Matching a set formation energy within crystals that contain palladium

Question: which of 9 crystals that contain palladium has a formation energy of -1.19 eV/atom, within 0.02 eV/atom? We calculate the formation energy with PBEsol in VASP, one candidate at a time.

Known volumes per atom of the candidates, from earlier calculations:

| candidate | volume per atom (Å³) |
|---|---|
| Co3PdGe4 (Pm) | 13.5 |
| Au2Pd2SnSb (Pmm2) | 20.9 |
| BaPdTe (I4_1md) | 28.3 |
| NbPd2 (Immm) | 15.2 |
| Co5Pd3 (C2/m) | 12.2 |
| CuPd2Sn (P4/mmm) | 15.1 |
| FeCoPd2 (Heusler) | 13.1 |
| Fe2CoPd (Pmma) | 12.1 |
| Ni6PdPt (P4/mmm) | 11.6 |

Earlier results for crystals that contain palladium show that those with a larger volume per atom mostly have a lower formation energy. That guides the choice here. The first run, for Co3PdGe4, gives -0.34 eV/atom. The result is above the target, so we move to a larger volume per atom. Au2Pd2SnSb has 20.9 Å³ and gives -0.03 eV/atom. Au2Pd2SnSb went the wrong way, against the rule of thumb. The volume per atom does not decide everything. We continue. Since that is too high, we pick a crystal with a larger volume per atom, namely BaPdTe at 28.3 Å³. It gives -1.20 eV/atom. This crystal meets the condition, and the search ends here.